The question for this part of the work was at what share of Sn replaced by Zr the band gap of Sn3PbO8 (Cmmm) comes to 1.51 eV, within 0.03 eV. We answered it with PBEsol calculations in GPAW. The calculations could only be carried out at 0, 33.3, 66.7 and 100 %, so the answer has to be read from these settings.

The first run, at 66.7 %, gave 1.44 eV.

Since the value was below the target and one run alone gave no indication of direction, we tried 33.3 % next and obtained 1.14 eV.

The value moved away from the target, so we went back past the earlier setting to 100 % and obtained 1.51 eV.

Since this is within the tolerance, the search was complete.